The question is which of 11 crystals of space group R-3m reaches a density of 3.30 g/cm³, with a tolerance of 0.20 g/cm³. SevenNet-l3i5 calculations in SevenNet 0.13.0 test one candidate at a time. Known for all candidates is the mean atomic mass, listed here:

<table>
<tr><th>candidate</th><th>mean atomic mass (u)</th></tr>
<tr><td>MgZn3Se4</td><td>67.04</td></tr>
<tr><td>Mg3InAg4</td><td>77.40</td></tr>
<tr><td>Bi4Te3</td><td>174.10</td></tr>
<tr><td>InP</td><td>72.90</td></tr>
<tr><td>Ga2Fe3Co3</td><td>60.47</td></tr>
<tr><td>Nb2CN</td><td>52.96</td></tr>
<tr><td>CaLi2Mn3O8</td><td>24.77</td></tr>
<tr><td>LiInTe2</td><td>94.24</td></tr>
<tr><td>BaSnF6</td><td>46.25</td></tr>
<tr><td>Re2W3</td><td>184.79</td></tr>
<tr><td>Ni3SnPbS2</td><td>80.87</td></tr>
</table>

The choice rests on earlier results for crystals of space group R-3m, in which a higher mean atomic mass mostly comes with a higher density. LiInTe2 comes first. Its density is 5.62 g/cm³. That lies above the target. Choosing a lower mean atomic mass leads to MgZn3Se4, at 67.04 u, which gives 5.62 g/cm³. The result is too high. Next is Nb2CN, whose mean atomic mass is lower at 52.96 u, and it gives 7.83 g/cm³. Nb2CN goes the wrong way, which shows that mean atomic mass is not all that matters. The search continues from here. Since the value is too high, CaLi2Mn3O8 follows, with its lower mean atomic mass of 24.77 u. The result is 3.43 g/cm³. This crystal meets the target within the tolerance, which ends the search.